The task is to find the strain along [001] under uniaxial stress at which AlSb (zinc blende) has a volume per atom of 28.852 Å³, within 0.030 Å³. I use PBEsol in Quantum ESPRESSO for the calculations. Keep in mind that the calculations cover just -3, -1.5, 0, +1.5 and +3 %. Values in between were not computed.

The first calculation is at 0 %. It gives 29.154 Å³.

With the value too high, I look at what we know: stretching a crystal usually gives it more volume. This points me to -1.5 %, and that run gives 29.009 Å³.

I fit a straight line to the last two runs and read off about -3.1 %. The run at -3 %, the nearest available setting, gives 28.867 Å³.

That is within the tolerance, which ends the search.